### Finding the thickness of a film with (11-20) faces that gives Be2GaCo4Ge (R-3m) a desired mean nearest-neighbour distance

The question addressed here is at which thickness of a film with (11-20) faces the mean nearest-neighbour distance of Be2GaCo4Ge (R-3m) reaches 2.306 Å, within 0.001 Å, and it is answered by PET-OMat-S calculations in UPET. Calculations are available only at 3.8, 5.8, 7.7 and 9.6 Å, so the answer can be given only in terms of these settings.

The first run, at 7.7 Å, gives 2.326 Å. With the value too high and only one point available, it is unclear which way the setting should move, so a further run is made at 5.8 Å, where the result is 2.323 Å. The last step went in the right direction but not far enough, so the next run is made further on, at 3.8 Å, giving 2.306 Å. This falls within the tolerance around the target of 2.306 Å, so the search closes after three runs.